This section reports on a search for the biaxial strain in its plane at which TaWTe4 (single layer) attains a work function of 4.644 eV, with a tolerance of 0.006 eV. All runs use RPBE in PySCF 2.15.1. The structures used here were relaxed beforehand with PBE. Runs are possible at -1.5, -0.75, 0, +0.75 and +1.5 % and at no other settings.

The initial run was made at 0 % and produced 4.721 eV. As the value is too high and the direction of the dependence is not yet known, a second run followed at -1.5 %, with the result 4.645 eV. The tolerance is met, and the search is accordingly closed.